The minimum direct gap of ScAlGa2O6 (Cm) should come to 3.255 eV, within 0.030 eV. I searched for the pressure that does this, using PBE in GPAW 26.7.0. The calculations can only be done at 0, 2.5, 5 and 10 GPa, so those are the values to pick from.

At 0 GPa, the result was 2.720 eV. My first run was at an end of the range. The value came out too low. That leaves settings on one side only, so I moved to 2.5 GPa. It gives 2.869 eV. A straight line through the last two runs reaches the target at about 9.0 GPa. The nearest available setting is 10 GPa. It gave 3.249 eV. So 10 GPa does it, with 3.249 eV. In total I needed three runs.